**Screening crystals that contain cobalt by formation energy**

Candidates from a set of 14 crystals that contain cobalt are calculated one at a time with PBE in SIESTA 5.4.2, until one shows a formation energy of -0.83 eV/atom within 0.04 eV/atom. We collect the mean nearest-neighbour distance of the candidates, taken from earlier calculations, in the following table.

```
candidate    structure  mean nearest-neighbour distance (Å)
Co2PdPbO4         P2/m                               2.0067
Al3CoCu           P3m1                               2.4408
Ti4CoNi3Si4         Pm                               2.4016
CaFeCoSb2        I-4m2                               2.7056
CoRuMo2         P4/mmm                               2.6583
CoPdRu2Si8        P2/m                               2.3777
Fe2CoCu           Cmmm                               2.5387
CoPt3Si2Ge2         Pm                               2.4279
Co2PdSi6        I4/mmm                               2.3434
CoCu4Ag             Pm                               2.5457
Co7SiGe           P3m1                               2.3788
CoPt3Si4          I4mm                               2.4242
Co3PdSi2Ge2         Pm                               2.3338
MnCoNiGe         F-43m                               2.5117
```

For crystals that contain cobalt, earlier results link a larger mean nearest-neighbour distance to a higher formation energy in most cases, which directs the search.

1. For CoPt3Si2Ge2, the first candidate, we obtain a formation energy of -0.49 eV/atom.
2. Since the result is too high, the next candidate has a smaller mean nearest-neighbour distance. For Co3PdSi2Ge2 (2.3338 Å), we obtain -0.33 eV/atom.
3. With Co3PdSi2Ge2, the result moves the wrong way, against the rule of thumb. This means mean nearest-neighbour distance does not account for everything, and we go on with the search. To bring the value down, we select Co2PdPbO4, whose mean nearest-neighbour distance of 2.0067 Å is smaller, and obtain -0.85 eV/atom.

With this result, the search finds the crystal that matches the target of -0.83 eV/atom.